# Search over strain along [100] under uniaxial stress for a target mean nearest-neighbour distance in In5As2P3 (I-4m2)

Goal: a mean nearest-neighbour distance of 2.6182 Å (within 0.0004 Å) for In5As2P3 (I-4m2), reached by changing the strain along [100] under uniaxial stress. Calculations were done with PBE in CP2K 2026.2. Calculations could be set up at -1, -0.5, 0, +0.5 and +1 % and at no other settings.

The first run, at 0 %, gave 2.6159 Å. Because stretching a crystal usually moves its atoms apart and the last result was too low, the next setting followed directly: +1 %. Its run gave 2.6181 Å. It lay within the tolerance, and the search stopped there.